### Identification of a crystal with a prescribed band gap among crystals of three elements

Which of 9 crystals of three elements has a band gap of 1.36 eV, to within 0.10 eV, is determined by calculating one candidate after another with PBE+D3 in GPAW 26.7.0. The geometries were not relaxed in these calculations but had been optimized earlier with PBE.

For all candidates, the mean atomic mass is available beforehand. The values are listed below.

```
candidate	mean atomic mass (u)
CaCdF4 (Pmmn)	38.1
In2SbP3 (P-6m2)	74.1
LiCuCl2 (P3m1)	35.3
InCuSe2 (I-42d)	84.1
AlGa2N3 (Cmc2_1)	34.7
GePb3C2 (P3m1)	119.7
KInSe2 (I-42d)	78.0
GeSn3C2 (Cmc2_1)	75.5
AlIn3P4 (Cm)	61.9
```

Among crystals of three elements, earlier results indicate that the band gap is mostly smaller where the mean atomic mass is higher. This trend was used in selecting candidates.

A first calculation is performed for CaCdF4 and yields a band gap of 4.13 eV. As the value exceeds the target, a candidate with a higher mean atomic mass is chosen, namely KInSe2 (78.0 u), which yields 1.40 eV. This crystal is thus the one sought, and no further candidates were calculated. In total, two runs were made.